# Finding the biaxial strain in the (001) plane that gives LuAl8Cu4 (I4/mmm) the wanted density

This memo describes a search for the biaxial strain in the (001) plane at which LuAl8Cu4 (I4/mmm) has a density of 5.468 g/cm³, within 0.006 g/cm³. Each run is a calculation with r2SCAN in GPAW. Only the settings -0.5, 0, +0.5 and +1 % can be used for the calculations.

At 0 %, the first calculation gives 5.553 g/cm³.

So far the result is too high. It is known that stretching a crystal usually lowers its density, and this points to +1 % as the next setting. That run gives 5.469 g/cm³.

That result is close enough to 5.468 g/cm³, and the search stops.